### Finding the biaxial strain in the (100) plane that gives SiGeSn2O8 (Pmmm) the wanted minimum direct gap

We want to find the biaxial strain in the (100) plane at which SiGeSn2O8 (Pmmm) has a minimum direct gap of 1.87 eV, within 0.02 eV. The runs are done with r2SCAN in VASP 6.6.1. Keep in mind that calculations are available only at -1, 0, +1 and +2 %, so the answer has to be one of these settings.

At 0 %, the first calculation yields 2.07 eV. Too high. To learn which direction helps, we make a second run at -1 % and obtain 2.18 eV.

A straight line through the last two runs reaches the target at about +1.8 %. The nearest available setting is +2 %, which gives 1.88 eV. That is close enough to the target of 1.87 eV, and the search ends after three runs.